**Finding the share of P replaced by As that gives Be2SiGeP4 (I-4) a chosen mean nearest-neighbour distance**

For Be2SiGeP4 (I-4), a mean nearest-neighbour distance of 2.2313 Å is targeted, with a tolerance of 0.0050 Å. The share of P replaced by As is varied, and each setting is calculated with HSE06 in VASP. Each calculation must use one of the settings 0, 25, 50, 75 and 100 %. Settings outside this list are not available.

The search begins at 25 %, which gives 2.2035 Å. This value is too low. A single run does not show which way to go, so a second run is made at 0 %. It gives 2.1928 Å. The last two runs suggest, by a linear estimate, a setting of about 90 %. The closest available one is 100 %. It gives 2.2844 Å.

Drawing a straight line through the last two points places the target near 42 %. At 50 %, the nearest setting, the result is 2.2171 Å. Since the results at 50 % and 100 % bracket the target, 75 % is chosen next. It yields 2.2321 Å. This value is within the tolerance. The search ends after five runs.

The table below lists every run described above, in the order in which it was made.

```
share replaced (%)	mean nearest-neighbour distance (Å)
25	2.2035
0	2.1928
100	2.2844
50	2.2171
75	2.2321
```